Using PBEsol in VASP 6.6.1, we look for a crystal with a defect formation energy of 1.51 eV, within 0.20 eV, among 9 copper interstitials in crystals that contain oxygen. The candidates are calculated one by one. We start from the maximum shift of a host atom of each candidate, which earlier calculations provide. The values are collected below.

| candidate | crystal structure | defect | max. shift of a host atom (Å) |
|---|---|---|---|
| Li16TaNbP8O | R3 | Cu interstitial, cell of 28 atoms | 2.143 |
| BiAsO4 | I4_1/a | Cu interstitial, cell of 25 atoms | 0.452 |
| Zn4SiGeO8 | I-4 | Cu interstitial, cell of 29 atoms | 1.196 |
| AgReO4 | I4_1/a | Cu interstitial, cell of 25 atoms | 0.500 |
| ZrHfO4 | P-4m2 | Cu interstitial, cell of 25 atoms | 0.205 |
| Zr3HfO8 | P-42m | Cu interstitial, cell of 25 atoms | 0.182 |
| SiPb6O8 | P6_3mc | Cu interstitial, cell of 31 atoms | 0.535 |
| WO3 | P-42_1m | Cu interstitial, cell of 33 atoms | 0.185 |
| CuAg7O4 | R-3m | Cu interstitial, cell of 25 atoms | 1.101 |

Among copper interstitials in crystals that contain oxygen, earlier results show the defect formation energy mostly falling as the maximum shift of a host atom rises: a larger maximum shift of a host atom usually means a lower defect formation energy. This guides the search.

The first candidate is the Cu interstitial in AgReO4, and its defect formation energy comes out as 1.76 eV.

The result is above the target. We therefore pick a crystal with a larger maximum shift of a host atom, the Cu interstitial in SiPb6O8 (0.535 Å), and get 1.55 eV.

That meets the target of 1.51 eV within the tolerance, so this is the crystal we wanted.